Adjusting the mean nearest-neighbour distance of BeO (wurtzite) by varying the biaxial strain in the (0001) plane

In this example we ask at which biaxial strain in the (0001) plane the mean nearest-neighbour distance of BeO (wurtzite) reaches 1.6480 Å, within 0.0010 Å. We answer the question with calculations using r2SCAN in GPAW. In the present case, a calculation can be run at -1, -0.5, 0, +0.5 and +1 % only.

Our starting point is 0 %, which gives 1.6539 Å. The current value is too high. From physics we expect the following: stretching a crystal usually moves its atoms apart. Following this, we continue with -0.5 % and obtain 1.6479 Å. With this result the target is met within the tolerance. In total the search required two runs.